The question is which of 9 crystals of space group R-3m has a shear modulus of 78 GPa, within 3 GPa. The shear modulus is calculated for one candidate at a time with SevenNet-l3i5 in SevenNet. The table below lists the mean nearest-neighbour distance of each candidate, as known from earlier calculations.

| candidate | mean nearest-neighbour distance (Å) |
|---|---|
| Sn2Se3S | 2.70 |
| Sn2SeO3 | 2.22 |
| Mg4Zn3O7 | 2.14 |
| FePdSi4 | 2.32 |
| YAgF4 | 2.31 |
| NiRuGe4 | 2.47 |
| La2HC | 2.67 |
| Ge2TeS3 | 2.51 |
| Hf2Ti6C5 | 2.14 |

For crystals of space group R-3m, earlier results show that those with a larger mean nearest-neighbour distance mostly have a lower shear modulus. That helps decide which candidate to try next. First up is Sn2Se3S, and its shear modulus is 14 GPa. Too low, so the next choice is Sn2SeO3, whose mean nearest-neighbour distance is smaller at 2.22 Å. The result is 34 GPa. That falls short, so the next candidate is Mg4Zn3O7, with a smaller mean nearest-neighbour distance of 2.14 Å. Its result is 78 GPa. So this is the one, and the search ends after three runs.